Biaxial strain in the (0001) plane as a handle on the mean nearest-neighbour distance of HfSe2 (CdI2 type)

At which biaxial strain in the (0001) plane does the mean nearest-neighbour distance of HfSe2 (CdI2 type) come to 2.675 Å, within 0.001 Å? Calculations with SevenNet-0+D3(BJ) in SevenNet 0.13.0 answer this. The settings that can be run are -1.5, -0.75, 0, +0.75 and +1.5 %, and nothing in between.

The search begins at 0 %, which gives 2.670 Å. So far the result is too low, and it is known that stretching a crystal usually moves its atoms apart. The search therefore continues with +1.5 % and obtains 2.681 Å. Next, a linear estimate from the last two runs gives about +0.68 %, so the run is made at +0.75 %. It gives 2.675 Å. That is close enough to 2.675 Å to lie within the tolerance, so the search stops after three runs.